Search across 13 crystals of space group C2. Target band gap: 3.86 eV ± 0.10 eV. Each candidate is run with PBE in VASP. For each candidate, mean nearest-neighbour distance is already known from earlier calculations:

```
candidate,mean nearest-neighbour distance (Å)
Al2Ga4AsP2N3,2.09
Sn3TeSeS,2.88
CuAuSn4Bi4,2.89
LiGaAs2O7,1.76
ScAlN2O8,1.47
TaNbBi2,2.88
CsRbTl2Bi4O8,2.29
TaNbAg2O6,2.00
Cu3Pt7,2.70
Au2AsPO8,1.71
YScAl2In2N6,2.15
Rb3NaH4,2.76
Sc2TaNbO8,1.95
```

Guide for the selection: in earlier results for crystals of space group C2, mean nearest-neighbour distances and band gaps mostly move in opposite directions.

Starting point TaNbBi2, result 0.00 eV. This lies below the target. A crystal with a smaller mean nearest-neighbour distance is tried next: ScAlN2O8, at 1.47 Å. The result is 3.89 eV. This crystal meets the target within tolerance. The search stops here.